The aim was to find the share of F replaced by Cl that brings the volume per atom of InHF2 (P4/mmm) to 16.13 Å³, within 0.40 Å³. The calculations used PET-MAD-S 1.6 in UPET 0.3.1. The calculations are limited to 0, 25, 50, 75 and 100 %.

We started at 25 % and obtained 17.92 Å³. The result exceeded the target. A second run at 50 % was needed to see which way to move, and it gave 19.78 Å³. A linear estimate from the last two runs places the target near 1 %. We used the nearest available setting, 0 %, and obtained 16.18 Å³. This meets the tolerance. In total, the search required three runs.